Which of 9 crystals of three elements has a transverse speed of sound of 3.17 km/s, within 0.10 km/s? We calculate the transverse speed of sound with PET-OMAD-S in UPET, one candidate at a time.

Here are the candidates with their mean atomic mass, which is known in advance.

| candidate | structure | mean atomic mass (u) |
|---|---|---|
| InBSb2 | P-4m2 | 92 |
| CaCd2P2 | P-3m1 | 65 |
| Al2CuIr | P4/mmm | 77 |
| InAu2Pd | P3m1 | 154 |
| ScInN2 | P4/mmm | 47 |
| Al2CS | R-3m | 25 |
| GaSn2N | P6_3/mmc | 80 |
| TaNbB2 | Amm2 | 74 |
| LaSb2As3 | P-6m2 | 101 |

We can narrow the search with a trend seen in earlier results for crystals of three elements: those with a higher mean atomic mass mostly have a lower transverse speed of sound.

We begin with InBSb2. Its transverse speed of sound comes out as 2.11 km/s. The value lies below the target. We therefore choose a crystal with a lower mean atomic mass, namely CaCd2P2 (65 u), which gives 2.63 km/s. The linear estimate from the last two results is a mean atomic mass of about 37 u. The closest remaining candidate is ScInN2, with 47 u, and it yields 4.22 km/s. The search ends without finding the crystal. As the rule guiding the search and the results so far suggest, its mean atomic mass should be between 47 u and 65 u. No candidate that has not yet been tried lies in this interval. Of the crystals computed, CaCd2P2 gave the closest value, 2.63 km/s.